The question here is simple: which pressure gives Ni3Cu4 (I4/mmm) a mean nearest-neighbour distance of 2.4489 Å, to within 0.0030 Å? We answer it step by step with PBEsol calculations in VASP. Only the following settings are available for the runs: 0, 4, 8, 12 and 16 GPa.

Starting at 16 GPa, we obtain 2.4113 Å.

At the moment the value is too low. It helps to recall that pressure usually brings the atoms closer together. Following this, we choose 8 GPa, and the result is 2.4355 Å.

Fitting a straight line to the last two runs puts the target at about 3.6 GPa. Running at the nearest available setting, 4 GPa, we obtain 2.4491 Å.

That is close enough to the target of 2.4489 Å, and we can stop.